Goal: find among 10 crystals of space group I4/mmm one with a band gap of 3.999 eV within 0.200 eV. Candidates are calculated one after another using vdW-DF in SIESTA 5.4.2. Table of volumes per atom, one per candidate, from earlier calculations:

<table>
<tr><th>candidate</th><th>volume per atom (Å³)</th></tr>
<tr><td>CsK3I2Br2</td><td>45.54</td></tr>
<tr><td>Hf4TiN5</td><td>11.74</td></tr>
<tr><td>Ba2ZrO4</td><td>17.91</td></tr>
<tr><td>Sr2AgO4</td><td>15.87</td></tr>
<tr><td>TaAl3</td><td>16.37</td></tr>
<tr><td>Ba2TiO4</td><td>16.25</td></tr>
<tr><td>Ti2VN3</td><td>9.68</td></tr>
<tr><td>CsRb3I2Br2</td><td>48.73</td></tr>
<tr><td>Ba2HfO4</td><td>17.65</td></tr>
<tr><td>Ba2SnO4</td><td>17.89</td></tr>
</table>

Known trend for crystals of space group I4/mmm: volume per atom and band gap mostly rise together. The choice of candidates follows this. Hf4TiN5 is calculated first. It gives 0.000 eV. Too low. So the next pick has a larger volume per atom. CsK3I2Br2, with 45.54 Å³, gives 3.903 eV. This crystal fits. The search is complete after two runs.